# Search over biaxial strain in the (11-20) plane for the wanted mean nearest-neighbour distance of SiC (P6_3mc)

The question for SiC (P6_3mc) is at which biaxial strain in the (11-20) plane its mean nearest-neighbour distance reaches 1.895 Å, within 0.001 Å. We are answering it with SevenNet-0 calculations in SevenNet 0.13.0. We can carry out the calculations at 0, +1, +2 and +3 %, and at no other settings.

First up is the run at +1 %, which gives 1.900 Å.

Our current value is too high, and stretching a crystal usually moves its atoms apart. That tells us which side to search, so the next setting was 0 %, giving 1.895 Å.

That result falls inside the tolerance, which completes the search.